Runs in FLEUR with PBEsol are used to find the pressure at which the maximum atomic spin moment of SrMnBi2 (I4/mmm) comes to 3.58 μB, to within 0.01 μB. The available settings are 0, 1.5, 3 and 6 GPa, and no others.

The first run, at 0 GPa, gives 3.77 μB. 3 GPa comes next and gives 3.67 μB. The opening run, made at the end of the range, came out too high, which left only one direction to search. Drawing a straight line through the last two results puts the target near 5.7 GPa. At 6 GPa, the nearest available, the value is 3.58 μB. This is close enough, and the search ends.